### Target mean nearest-neighbour distance for NiPS3 (C2/m): search over biaxial strain in the (001) plane

At which biaxial strain in the (001) plane does the mean nearest-neighbour distance of NiPS3 (C2/m) reach 2.149 Å, within 0.001 Å? Calculations with rVV10 in VASP 6.6.1 answer this. Runs are possible only at -0.75, 0, +0.75 and +1.5 %.

At +1.5 %, the first calculation gives 2.154 Å. So far the value is too high. Given that stretching a crystal usually moves its atoms apart, +0.75 % is run next and produces 2.147 Å. The results for +0.75 % and +1.5 % bracket 2.149 Å, and no setting lies between them. Both miss the tolerance. +0.75 % is the closer, at 2.147 Å. A straight line through the two results crosses the target at about +0.96 %.